At which biaxial strain in the (0001) plane does the density of Pt3Se5S (P3m1) reach 9.487 g/cm³, within 0.010 g/cm³? Calculations with PBE+D3(BJ) in VASP 6.6.1 answer this. Runs can be made at -1.5, 0, +1.5 and +3 % only.

The search starts at 0 %. This gives 9.664 g/cm³. So far the value was too high. The search moved to +3 % because stretching a crystal usually lowers its density. This run gave 9.487 g/cm³. The value is within the tolerance of the target, so the search stopped.